Biaxial strain in the (001) plane and the density of WS3 (ReO3 type)

In this example, runs with r2SCAN in GPAW are made at different settings of biaxial strain in the (001) plane until the density of WS3 (ReO3 type) lies within 0.020 g/cm³ of 4.465 g/cm³. For this question, the available settings are 0, +1.5, +3 and +4.5 % only.

At 0 %, the starting point, the result is 4.581 g/cm³. Result so far: too high. Physical basis for the next step: stretching a crystal usually lowers its density. Next setting: +1.5 %, giving 4.474 g/cm³. The target is reached within the tolerance after two runs, and the search ends here.